## Finding the strain along [100] under uniaxial stress that gives LiGaO2 (P4/mmm) a target density

This search looks for the strain along [100] under uniaxial stress that brings the density of LiGaO2 (P4/mmm) to 5.192 g/cm³ within 0.006 g/cm³, using UPET 0.3.1 with PET-OMat-S. The settings available for a run are -3.6, -2.4, -1.2 and 0 %, and nothing in between.

To begin, we calculate at -3.6 %. The result is 5.323 g/cm³. So far the value is too high, and stretching a crystal usually lowers its density. That points to -1.2 % as the next setting, and it gives 5.234 g/cm³. Drawing a straight line through the last two points puts the target near -0.1 %. We run at 0 %, the closest setting we can use, and get 5.196 g/cm³. That is close enough to 5.192 g/cm³, and the search ends after three runs.